Sheets that contain phosphorus screened for a wanted ionisation energy

Among 15 sheets that contain phosphorus, we looked for an ionisation energy of 7.17 eV, within 0.08 eV. The ionisation energy was computed with HSE06@PBE in GPAW 26.7.0 for one candidate at a time. We took the structures from earlier relaxations with PBE+D3(BJ). The candidates and their band gap, taken from earlier calculations, are given below.

\begin{tabular}{lrr}
\hline
candidate & form & band gap (eV) \\
\hline
GeP & single layer & 2.3 \\
Pd3P2S8 & 3 layers & 2.6 \\
AsPO4 & 2 layers & 5.9 \\
AlB3P2N2 & single layer & 2.7 \\
SiP & single layer & 2.6 \\
SiGe5P6 & single layer & 2.4 \\
NbInP2Br2 & single layer & 0.8 \\
ZnPS3 & 2 layers & 3.3 \\
AsPS3 & 4 layers & 2.6 \\
Al2PCl & 2 layers & 1.2 \\
SnP2S6 & single layer & 2.2 \\
ZrP2H2O6 & 2 layers & 6.4 \\
SiGeP2 & single layer & 2.4 \\
LiPH2O2 & 2 layers & 6.8 \\
SiGe2P3 & 2 layers & 1.4 \\
\hline
\end{tabular}

Among sheets that contain phosphorus, a larger band gap mostly goes with a higher ionisation energy, according to earlier results. This trend guided the search. The first calculation, for SnP2S6, gives 6.85 eV. The value is too low. The next candidate, Pd3P2S8, has a larger band gap of 2.6 eV and gives 7.14 eV. It is therefore the crystal we were looking for. The search took two runs.